There are 11 crystals of space group C2 that contain oxygen to choose from. We want one whose mean nearest-neighbour distance is 1.9885 Å, within 0.0100 Å, and we calculate one candidate at a time with PBEsol in VASP.

We start from what is known. The following table lists the mean atomic mass of each candidate.

```
candidate	mean atomic mass (u)
Al5BO	23.1
Sc3InSi4O14	26.6
KCrP2O7	24.1
La2TaNbO8	56.6
Si4GeSnO12	27.5
HfSi2Ge2Sn3O16	41.3
TaNbAl2O8	38.0
TiGe2O6	32.1
LaY3Te4O4	81.7
CsLiMn3O6	36.4
Ge3SnO7	40.8
```

We can make use of earlier results for crystals of space group C2 that contain oxygen. In those, the mean atomic mass and the mean nearest-neighbour distance mostly rise together, so a higher mean atomic mass points to a larger mean nearest-neighbour distance. The search opens with HfSi2Ge2Sn3O16, whose mean nearest-neighbour distance turns out to be 1.7861 Å. The value is below the target. We therefore choose La2TaNbO8, which has a higher mean atomic mass of 56.6 u, and obtain 1.9822 Å. We stop at La2TaNbO8. Its value of 1.9822 Å meets the target of 1.9885 Å, after two runs in total.